At what biaxial strain in the (001) plane does HfTi3O8 (Immm) reach a density of 5.583 g/cm³, to within 0.020 g/cm³? Calculations with r2SCAN in VASP answer this. Only the settings 0, +1.2, +2.4 and +3.6 % are available for runs.

A first calculation at 0 % yields 5.694 g/cm³.

The current value is too high. It is known that stretching a crystal usually lowers its density, so +1.2 % is the sensible next step. The run at +1.2 % gives 5.582 g/cm³.

That is within the tolerance, and the search is complete.

By interpolation between the runs, exactly 5.583 g/cm³ would fall at about +1.19 %.